### Finding the pressure that gives C4S3N5 (P-1) a chosen density

The question was at which pressure the density of C4S3N5 (P-1) reached 2.40 g/cm³, within 0.02 g/cm³. We answered it with r2SCAN+D3(BJ) calculations in the unnamed code. We could run the calculations at 0, 1, 2 and 4 GPa and at no other settings.

The first run was at 0 GPa. It gave 2.19 g/cm³.

Pressure raises the density. The value so far was too low, so this fixed the side to search. We ran 1 GPa and obtained 2.31 g/cm³.

We drew a straight line through the last two results. It hit the target near 1.7 GPa. We ran the closest setting, 2 GPa, and got 2.40 g/cm³.

The target was 2.40 g/cm³, and this result fell within the tolerance. The search ended.

For reference, every run is listed below in the order it was made.

```
pressure (GPa)  density (g/cm³)
0                          2.19
1                          2.31
2                          2.40
```